Screening of crystals that contain molybdenum for a chosen bulk modulus

The task was to identify, among 9 crystals that contain molybdenum, a crystal with a bulk modulus of 147.77 GPa ± 7.00 GPa. I calculated candidates one by one using PET-OMAD-S in UPET 0.3.1. I start from the volume per atom of the candidates, which earlier calculations have already determined. The values are listed below.

```
candidate           volume per atom (Å³)
W2MoS8O (Cmmm)                     25.86
Ti2NbAl12Mo (Pmmm)                 15.34
TiNbMo2Si8 (Pm)                    13.88
Al2NiMo (Heusler)                  13.31
MoSb (WC type)                     19.09
Ti4MoN5 (R-3m)                      9.39
TiMo7 (P2/m)                       15.30
NbMo3 (P4/mmm)                     15.81
Ta2V3MoC6 (P3m1)                    9.74
```

To choose among the candidates, I rely on earlier results for crystals that contain molybdenum, which show that those with a larger volume per atom mostly have a lower bulk modulus.

My first calculation was for Al2NiMo. It gave 160.74 GPa.

To bring the value down, I picked TiNbMo2Si8, with a larger volume per atom (13.88 Å³), and got 161.63 GPa.

Against the rule of thumb, TiNbMo2Si8 moved away from the target. Since the volume per atom does not decide everything, I carried on. Since the value exceeds the target, I took TiMo7, whose volume per atom is larger at 15.30 Å³. The result was 237.55 GPa.

Contrary to the rule of thumb, TiMo7 lies further from the target. The volume per atom is evidently not all that counts, and I went on with further candidates. Since the value exceeds the target, I took MoSb, whose volume per atom is larger at 19.09 Å³. The result was 149.11 GPa.

This is the crystal the search was meant to find, and no further candidates need checking.